For Ti2SnO6 (C2), the biaxial strain in the (001) plane is varied until the density reaches 3.11 g/cm³ within 0.01 g/cm³, with each run calculated by r2SCAN in VASP. The choice is limited to -1, 0, +1 and +2 %, because runs were possible only at these settings.

The search begins at 0 %, and the result there is 3.23 g/cm³. Up to this point the value was too high. It is known that stretching a crystal usually lowers its density, so the search moved to +1 % and obtained 3.17 g/cm³.

A linear estimate from the last two runs puts the target at about +2.0 %, so the next run is at +2 %, the nearest setting available. It gives 3.11 g/cm³. The result lies close enough to 3.11 g/cm³ to count as a match, and the search stopped here.

The complete set of runs, in the order in which they were made, is shown in the table below.

\begin{tabular}{lr}
\hline
strain (\%) & density (g/cm³) \\
\hline
0 & 3.23 \\
1 & 3.17 \\
2 & 3.11 \\
\hline
\end{tabular}